The aim is to find the thickness of a hydrogen-capped film with (001) faces at which SiGe (Pmma) has a band gap of 0.600 eV, to within 0.050 eV. Calculations use PBEsol in VASP. Before these calculations, all structures were relaxed with a different method, PBE. Only the settings 5.6, 11.2, 16.8 and 22.4 Å can be computed, and the search is restricted to them.

The first run, at 11.2 Å, gives 1.058 eV.

Too high, but a single run does not tell us the direction. At 16.8 Å the result is 0.744 eV.

The last step went the right way but not far enough, so we continue to 22.4 Å. It gives 0.625 eV.

Three runs were needed. The final run at 22.4 Å gives 0.625 eV, which meets the target.